The aim here is to find the biaxial strain in the (001) plane at which CoF2 (P4_2/mnm) has a density of 4.49 g/cm³, within 0.01 g/cm³, using PET-OMat-S calculations in UPET 0.3.1. No intermediate settings are available, as runs are limited to -3.6, -2.4, -1.2 and 0 %.

At 0 %, the initial run yields 4.43 g/cm³. Because stretching a crystal usually lowers its density and the current value is too low, the workflow selects -2.4 % as the next setting. It returns 4.55 g/cm³. The last two runs, joined by a straight line, point to about -1.2 %. Running at the nearest available setting, -1.2 %, gives 4.49 g/cm³. That is within the tolerance of the target value, and no further runs are needed.